For SnSeS (single layer), the band gap depends on the biaxial strain in its plane. The aim is to find the setting that gives 0.805 eV within a tolerance of 0.010 eV, and PBEsol calculations in GPAW are used for this. Calculations can be carried out at the following settings only: -1.6, -0.8, 0, +0.8 and +1.6 %.

First, the calculation is carried out at 0 %. The result is 0.915 eV. This is too high, and from a single run the direction of the next step cannot be known. A second run is therefore made at +1.6 %, giving 1.021 eV. A straight-line estimate from the last two runs gives approximately -1.66 %. The nearest possible setting, -1.6 %, is taken, and a value of 0.799 eV results. Since this lies within the tolerance, no further run is needed.